## The density of Pd (fcc) as a function of the pressure

Calculations with PBEsol in VASP are used to find a pressure for Pd (fcc). At that setting, the density should equal 12.461 g/cm³ within 0.020 g/cm³. Only the settings 0, 2.5, 5 and 7.5 GPa can be computed. Values between them are not available.

The first run, at 0 GPa, gives 12.164 g/cm³. So far the result is too low. It is known that pressure raises the density. The search therefore moves to 5 GPa. The value there is 12.447 g/cm³. The target of 12.461 g/cm³ is thus met. The search required two runs.